This search targets a volume per atom of 31.553 Å³ (within 0.070 Å³) for In3SbAsP (Cm), varying the biaxial strain in the (100) plane. All runs use SevenNet-l3i5 in SevenNet. Runs can be performed at -1.2, 0, +1.2 and +2.4 %, but not at any intermediate setting.

A first run at 0 % gives 30.635 Å³. The result so far is too low. Since stretching a crystal usually gives it more volume, we move to +1.2 %, which gives 31.100 Å³. Fitting a straight line to the last two runs gives about +2.4 %. Running at +2.4 %, the nearest setting, yields 31.584 Å³. That result meets the target of 31.553 Å³ within the tolerance, and we stop after three runs.